Finding the pressure that gives KLaS2 (R-3m) a chosen mean nearest-neighbour distance

We want to know at which pressure the mean nearest-neighbour distance of KLaS2 (R-3m) reaches 3.009 Å, within 0.004 Å. We answer this with PET-OMat-S calculations in UPET 0.3.1. Runs are available at 0, 1.5, 3 and 4.5 GPa and at no other settings.

A first calculation at 4.5 GPa returns 2.926 Å. The value obtained so far is too low. Since pressure usually brings the atoms closer together, the next run uses 3 GPa, which gives 2.950 Å.

Fitting a straight line through the last two runs, we expect the target near -0.7 GPa. The closest setting available is 0 GPa, and there the result is 3.007 Å. That is within the tolerance, and the search stops here, after three runs in total.

The following table gathers the runs described above, kept in the order in which they were done.

| pressure (GPa) | mean nearest-neighbour distance (Å) |
|---|---|
| 4.5 | 2.926 |
| 3 | 2.950 |
| 0 | 3.007 |